This exercise finds the isotropic strain giving Os (hcp) a volume per atom of 14.30 Å³, within 0.08 Å³. All runs are PBEsol calculations in the unnamed code. The choice of settings is limited to -3, -2.5, -2, -1.5, -1, -0.5, 0, +0.5, +1, +1.5, +2, +2.5 and +3 %.

At −2 %, the first calculation yields 13.08 Å³.

It is known that a stretched lattice has more volume per atom. The value so far is too low, so the next run uses +1 %, with a result of 14.32 Å³. The value is close enough to the target, so the search ends after two runs.